### Searching crystals of space group Pm for a given effective hole mass

Which of these 12 crystals of space group Pm reaches an effective hole mass of 1.351 mₑ, within 0.060 mₑ? Candidates are calculated singly with LDA in SIESTA. Structures: relaxed with PBEsol before the calculations reported here.

Start from band gap, known for each candidate from earlier calculations.

```
candidate	band gap (eV)
Al3Ga3In2N8	1.611
GaAl3N4	3.719
AlB3N4	2.587
YSc4InN6	0.409
YAlGa2N4	1.342
Al2In2SbAsP2	0.364
Si2GeSnO8	2.107
TiSi2Ge3N8	2.006
Al2GaIn2As2P3	0.646
ZrHfPb2O6	2.573
TaNbBi2O8	2.063
Al3GaInAs2P3	0.960
```

Earlier results for crystals of space group Pm show that a larger band gap mostly goes with a larger effective hole mass. This guides the choice.

Candidate 1 is YSc4InN6, which gives 0.392 mₑ.

The result is below the target, so we move to a larger band gap and take Si2GeSnO8, at 2.107 eV. Result: 1.382 mₑ.

This crystal meets the tolerance and ends the search.